Using VASP 6.6.1 with LDA, I looked for the pressure at which the band gap of Ta2VSbO10 (Pm) came to 0.92 eV, allowing a deviation of 0.01 eV. Only the settings 0, 5, 10 and 20 GPa were available for runs, so I could not check anything in between.

At 5 GPa, the first result was 0.88 eV. The result fell short of the target, and I did not yet know which way to go, so I ran 0 GPa next to find out. It gave 0.84 eV. A linear estimate from the previous two points gave about 10.0 GPa. I ran the nearest available setting, 10 GPa, which gave 0.93 eV. That was within the tolerance of the target, so the search stopped there.

The table below lists every run from above, in the order it was made.

| pressure (GPa) | band gap (eV) |
|---|---|
| 5 | 0.88 |
| 0 | 0.84 |
| 10 | 0.93 |